### Selection of crystals that contain gallium by longitudinal speed of sound

The question was which of 11 crystals that contain gallium had a longitudinal speed of sound of 5.15 km/s, within 0.10 km/s. It was answered by MACE-MPA-0 calculations in MACE 0.3.16, one candidate after another. Each candidate's mean atomic mass was known beforehand, as listed here.

```
candidate    structure  mean atomic mass (u)
Mn2GaPt           Pmmm                    94
Al2GaInSb4          Cm                    91
Al2Ga3InP6        P3m1                    47
TbZn2Ga        Heusler                    90
YGa2BiO6            R3                    53
Ga4SbAs3         P-43m                    78
GaIn5SbAs4P         Pm                    91
GaFe2Si          P-6m2                    52
Y2GaInO6         P-6m2                    46
Ga2B3P5           Imm2                    33
Ga2CoNi           P4mm                    64
```

For crystals that contain gallium, earlier results indicated that the longitudinal speed of sound is mostly lower where the mean atomic mass is higher. This was used to pick candidates.

The search began with Al2GaInSb4, whose longitudinal speed of sound came out as 4.04 km/s. The result was below the target, and the next candidate was chosen with a lower mean atomic mass. This was Ga2CoNi (64 u), which gave 5.19 km/s. This was the crystal that had been looked for, and the search ended after two runs.